Among 8 crystals that contain oxygen, we look for one whose minimum direct gap comes to 2.7 eV, allowing 0.1 eV. The minimum direct gap is obtained with B3LYP in the unnamed plane-wave code, candidate by candidate. The crystal structures had been relaxed beforehand with PBEsol.

The following table gives the mean atomic mass, known already, for all candidates.

```
candidate   structure  mean atomic mass (u)
Li2NbBiO6          R3                  41.2
Ba2Ti3PbO9     P4/mmm                  51.3
Zr2SiGeO8        Cmm2                  34.3
Li2BiPO6           R3                  35.0
Sc2ZnO4        spinel                  31.3
ZnGeO2           P3m1                  42.5
Cs2CuAuO2        C2/m                  93.1
AlGaCu2O4       P-3m1                  36.0
```

Earlier results for crystals that contain oxygen show that those with a higher mean atomic mass mostly have a smaller minimum direct gap. This trend guides the choice of candidates.

We begin with Sc2ZnO4, which gives 5.2 eV. The result lies above the target. The next candidate therefore has a higher mean atomic mass, namely Cs2CuAuO2 at 93.1 u, and gives 2.7 eV. Here the target of 2.7 eV is met, and the crystal in question has been found after two runs.